We seek, among 9 crystals of space group Pmm2, a crystal with a density of 4.7 g/cm³ to within 0.3 g/cm³. Each candidate is calculated in turn with PET-OMAD-S, using UPET 0.3.1. The mean atomic mass is already known for every candidate and is listed in the table below.

<table>
<tr><th>candidate</th><th>mean atomic mass (u)</th></tr>
<tr><td>TaNb3CN3</td><td>64</td></tr>
<tr><td>YScAl2Ga2N6</td><td>34</td></tr>
<tr><td>Si3Ge4Sn</td><td>62</td></tr>
<tr><td>Si2SnC</td><td>47</td></tr>
<tr><td>ZrTiTa2N4</td><td>70</td></tr>
<tr><td>CdAg5Pb2</td><td>133</td></tr>
<tr><td>YInSb2N4</td><td>63</td></tr>
<tr><td>Al4Sb2AsP</td><td>57</td></tr>
<tr><td>Al3GaAs3P</td><td>51</td></tr>
</table>

Previous calculations on crystals of space group Pmm2 indicate that the density is mostly higher where the mean atomic mass is higher. This relation, limited to crystals of space group Pmm2, is used to choose the next candidate. A first calculation, for Al3GaAs3P, gives 3.8 g/cm³. Since the result falls short of the target, we turn to a higher mean atomic mass and take Al4Sb2AsP, with 57 u, which gives 3.8 g/cm³. As the last result is too low, we move to TaNb3CN3, whose mean atomic mass is higher at 64 u, and obtain 9.9 g/cm³. A linear estimate through the last two points gives a mean atomic mass of about 58 u for the target. The remaining candidate closest to this is Si3Ge4Sn, with 62 u, and the calculation gives 4.5 g/cm³. That agrees with 4.7 g/cm³ within the tolerance, so this crystal is the one we were looking for.